This section determines, by MACE-MPA-0+D3(BJ) calculations in MACE, the pressure that brings the lattice parameter a of Si7PbC8 (P3m1) to 3.085 Å with a tolerance of 0.004 Å. Runs may be carried out at 0, 4, 8, 12 and 16 GPa, and at no other settings.

A first calculation at 12 GPa returns 3.068 Å. It is known that pressure usually shortens the lattice parameters. With the present value too low, the search therefore moves to 8 GPa, which returns 3.086 Å. With this the target of 3.085 Å is met to within tolerance, and no further runs are needed.